In this exercise we look for the pressure at which TaVO5 (Pm) has a volume per atom of 12.17 Å³, within 0.03 Å³. The calculations are done with r2SCAN in VASP 6.6.1. Runs are available only at 0, 1.5, 3 and 4.5 GPa, and no intermediate settings may be used.

We begin at 0 GPa and obtain 12.39 Å³. So far the value is too high. Since pressure lowers the volume per atom, the next setting should lie on the side that corrects this, and we therefore try 1.5 GPa, which gives 12.18 Å³. Since this is close enough to the target of 12.17 Å³, no further runs are needed.